# Looking for a target maximum zone-centre phonon frequency without LO shift among crystals of space group R3m

Which of these 11 crystals of space group R3m has a maximum zone-centre phonon frequency without LO shift of 172.47 cm⁻¹, within 20.00 cm⁻¹? We'll check them one by one, using MACE-MPA-0 in MACE 0.3.16. First, the bulk modulus of each candidate. These come from earlier calculations.

```
candidate   bulk modulus (GPa)
NbVCS                    134.5
Ta2Nb2VC5                332.6
TaAlSiC                  135.5
ZrHfPb2O6                126.1
Si5Sn3                    71.0
Mg4HgSe2S3                49.6
LaLuBiP                   67.3
GeTe                      30.9
RbLiTa2O6                135.0
CdSnPb2Se4                47.6
Zr2AuIrSn2               112.6
```

Here is a useful trend. Among crystals of space group R3m, when the bulk modulus is higher, the maximum zone-centre phonon frequency without LO shift is mostly higher too. Earlier results show this. We follow it.

We start with RbLiTa2O6. Its maximum zone-centre phonon frequency without LO shift comes out at 891.36 cm⁻¹.

That's above the target. We go for a lower bulk modulus: CdSnPb2Se4, with 47.6 GPa. Result: 164.87 cm⁻¹.

That is close enough to 172.47 cm⁻¹. We are done after two runs.